We calculate the ionisation energy of 10 films with (010) faces one by one with HSE06 in the unnamed plane-wave code until one lands within 0.1 eV of 7.6 eV. A prior r2SCAN relaxation fixes the structures used here. For each candidate, the band gap is known from earlier calculations and appears in the following table.

```json
[
  {"candidate": "Ba3IrO6(010)", "crystal structure": "C2/m", "film": "12.0 Å", "band gap (eV)": 1.67},
  {"candidate": "InBiS2(010)", "crystal structure": "P2_1/m", "film": "11.1 Å", "band gap (eV)": 0.90},
  {"candidate": "BaTiAg2S4(010)", "crystal structure": "I222", "film": "10.5 Å", "band gap (eV)": 1.75},
  {"candidate": "Ga4CdBi4S(010)", "crystal structure": "R3m", "film": "4.4 Å", "band gap (eV)": 1.41},
  {"candidate": "In3BiS6(010)", "crystal structure": "P2_1/m", "film": "7.7 Å", "band gap (eV)": 2.18},
  {"candidate": "ZnHg2Te3(010)", "crystal structure": "Imm2", "film": "6.7 Å", "band gap (eV)": 1.74},
  {"candidate": "GaIn3P4(010)", "crystal structure": "Cm", "film": "10.2 Å", "band gap (eV)": 1.73},
  {"candidate": "Cu2GeS3(010)", "crystal structure": "Imm2", "film": "11.0 Å", "band gap (eV)": 0.75},
  {"candidate": "NbVO5(010)", "crystal structure": "Cm", "film": "5.5 Å", "band gap (eV)": 3.31},
  {"candidate": "LiCoF4(010)", "crystal structure": "P2_1/c", "film": "4.8 Å", "band gap (eV)": 4.12}
]
```

Within films with (010) faces, a larger band gap mostly means a higher ionisation energy, as earlier results show. This trend steers the selection.

1. The first calculation, for Ga4CdBi4S(010), returns an ionisation energy of 4.9 eV.
2. That is too low, so the next candidate has a larger band gap: NbVO5(010), at 3.31 eV. It gives 7.6 eV.

That result matches the target within the tolerance, and this crystal is the one the search looks for.